### Change in volume per atom among point defects in crystals that contain selenium

For 13 point defects in crystals that contain selenium, the change in volume per atom is calculated successively with r2SCAN+rVV10 in VASP until one is found with a value of -1.6 %, within 0.2 %.

The table below lists the distance to the site's neighbours of every candidate, taken from earlier calculations.

| candidate | crystal structure | defect | mean distance to neighbours (Å) |
|---|---|---|---|
| GeSe | Pnma | 12.5% Pt | 2.43 |
| Sn3SeS5 | P3m1 | 20% Sb | 3.04 |
| W3MoSe8 | Pmm2 | 12.5% Br | 2.66 |
| Mo2TeSeS2 | P3m1 | N-doped, cell of 36 atoms | 1.99 |
| WSe2 | P6_3/mmc | Fe-doped, cell of 24 atoms | 2.48 |
| W3MoTe4Se4 | Pm | Ta-doped, cell of 24 atoms | 2.72 |
| Mo2TeSe2S | P3m1 | Bi-doped, cell of 24 atoms | 2.89 |
| BiSb3Se6 | R3m | Ge-doped, cell of 30 atoms | 2.83 |
| TiMoTe2Se2 | P3m1 | 25% I | 2.83 |
| Al2Se2BrCl | Pmm2 | 25% Sb, −1.2% biaxial strain in the (001) plane | 2.68 |
| HfPt2SnSe8 | P2/m | Fe-doped, cell of 24 atoms | 2.51 |
| GeSe2 | CdI2 type | 25% P | 2.39 |
| HfPtSe4 | P-3m1 | 25% Sb | 2.63 |

The choice of candidates rests on earlier findings for point defects in crystals that contain selenium, according to which their distances to the site's neighbours and changes in volume per atom mostly increase together.

1. The first candidate is W3MoSe8 with 12.5% Br, and its change in volume per atom comes out at 0.9 %.
2. Since the value exceeds the target, the search turns to a crystal with a smaller distance to the site's neighbours, namely GeSe with 12.5% Pt (2.43 Å). The result is -2.9 %.
3. According to a straight line through the two most recent results, the target corresponds to a distance to the site's neighbours of about 2.51 Å. The candidate closest to this value is Fe-doped HfPt2SnSe8, with 2.51 Å, and it produces -1.6 %.

This crystal is therefore the one sought, and the search concludes.